Among 15 crystals that contain oxygen, we seek a maximum zone-centre phonon frequency without LO shift of 1311 cm⁻¹, allowing a deviation of 20 cm⁻¹. Calculations with PET-MAD-S 1.6+D3(BJ) in UPET proceed one candidate at a time.

The following table gives, for every candidate, the mean nearest-neighbour distance known from earlier calculations.

| candidate | mean nearest-neighbour distance (Å) |
|---|---|
| AlGaO3 (R-3) | 1.874 |
| Ga3In3WO12 (R3) | 1.939 |
| NbVO5 (Pmn2_1) | 1.757 |
| LaGaO3 (R-3c) | 2.058 |
| SiO2 (P6_222) | 1.607 |
| SnO2 (P6_222) | 1.922 |
| Ba2ZrTiO6 (Amm2) | 2.122 |
| Ba2HfPbO6 (P4/mmm) | 2.265 |
| ZnO (rock salt) | 2.123 |
| GeO2 (P6_222) | 1.727 |
| ZnSiO3 (C2/m) | 1.754 |
| CO2 (P6_222) | 1.383 |
| H5C9SClO (P-1) | 1.267 |
| ScZnGaO4 (R3m) | 1.960 |
| Ba2YNbO6 (Fm-3m) | 2.213 |

The choice of the next candidate follows a trend seen in earlier results for crystals that contain oxygen: a larger mean nearest-neighbour distance mostly comes with a lower maximum zone-centre phonon frequency without LO shift.

The search starts with SnO2. Its maximum zone-centre phonon frequency without LO shift is 924 cm⁻¹.

This result is too low, so we turn to a crystal with a smaller mean nearest-neighbour distance: ZnSiO3, whose mean nearest-neighbour distance is 1.754 Å. It gives 937 cm⁻¹.

Too low a value calls for a smaller mean nearest-neighbour distance. With 1.607 Å, SiO2 fits, and its calculation yields 1159 cm⁻¹.

Since the result falls short of the target, the next candidate has a smaller mean nearest-neighbour distance. We take CO2 (1.383 Å) and find 1299 cm⁻¹.

This is the crystal the search looks for, and the search ends after four runs.